The question is which of 15 crystals of space group R3m reaches a formation energy of -0.32 eV/atom, within 0.03 eV/atom. Each candidate is calculated in turn, with PET-OMAD-S+D3(BJ) in UPET.

Earlier calculations give the volume per atom of each candidate. The table lists them.

| candidate | volume per atom (Å³) |
|---|---|
| Al2Ga3As2P3 | 20.64 |
| GaBPN | 11.44 |
| Sb2TeSeS | 25.40 |
| BiSbTe2S | 27.85 |
| Y2Al2In3N7 | 11.57 |
| Bi2TeSeS | 27.30 |
| AlGa4Sb5 | 27.64 |
| ScAsTe2Se | 24.20 |
| BiSb3Te2Se4 | 26.84 |
| AlB3SbAs3 | 16.55 |
| Al4In3As6N | 22.51 |
| YGa2InN4 | 11.17 |
| Y2Sc2AlN5 | 11.52 |
| In5SbAs4 | 28.52 |
| Zn2NCl | 15.68 |

Among crystals of space group R3m, a larger volume per atom mostly goes with a higher formation energy, according to earlier results. We use this to choose the next candidate. The search starts with GaBPN. Result: -0.54 eV/atom. Below the target. Next candidate: Zn2NCl, with a larger volume per atom of 15.68 Å³. Result: -0.34 eV/atom. It matches -0.32 eV/atom within the tolerance. The search ends with this crystal.